Finding the shear strain between [11-20] and [0001] that gives Fe2O3 (R-3c) the mean nearest-neighbour distance we want

Here is how I looked for the shear strain between [11-20] and [0001] that brings the mean nearest-neighbour distance of Fe2O3 (R-3c) to 2.0114 Å, within 0.0004 Å. All runs used MACE-MPA-0 in MACE 0.3.16. Keep in mind that the calculations can only be done at 0, +1.12, +2.25 and +3.38 %.

Starting at +1.12 %, the calculation gave 2.0168 Å.

The value was above the target, so I added a run at +3.38 % to see the direction. That gave 2.0115 Å.

Since that falls inside the tolerance, no further runs were needed. In total it took two runs.